Here the task is to find, among 8 crystals that contain platinum, a crystal with a density of 8.64 g/cm³, within 0.20 g/cm³. The density is calculated in SevenNet 0.13.0 with SevenNet-l3i5, candidate by candidate. The candidates and their known mean atomic masses are as follows.

```
candidate             mean atomic mass (u)
Cu5AgPt2 (Cmmm)                      102.0
Au3Pt (Cu3Au type)                   196.5
Li2PtSb (F-43m)                       82.7
TiCoCuPt (Pmmm)                       91.4
FeNi3Pt4 (P-4m2)                     126.5
CoNiPt2 (Cm)                         126.9
PtRu5 (R32)                          116.7
In2Pt (antifluorite)                 141.6
```

Since earlier results for crystals that contain platinum mostly pair a higher mean atomic mass with a higher density, the candidates are chosen accordingly. First, PtRu5 is calculated. Its density comes out as 13.62 g/cm³. The value exceeds the target, so the search moves to a lower mean atomic mass, taking Li2PtSb (82.7 u). Its result is 8.54 g/cm³. This crystal meets the target, and the search ends after two runs.